### Adjusting the mean nearest-neighbour distance of Cr4AlCuTe8 (F-43m) by varying the strain along [110] under uniaxial stress

Which strain along [110] under uniaxial stress brings the mean nearest-neighbour distance of Cr4AlCuTe8 (F-43m) to 2.6710 Å, within 0.0009 Å, was established by successive PBE calculations with the unnamed code. Calculations are available only at -2.4, -1.2, 0, +1.2 and +2.4 %, so the search is confined to these settings.

The value obtained at 0 %, the starting point, is 2.6635 Å. Because stretching a crystal usually moves its atoms apart, a result that is too low points to the side of the range where +2.4 % lies, and the run at that setting gave 2.6713 Å. That result falls within the tolerance, which brought the search to an end.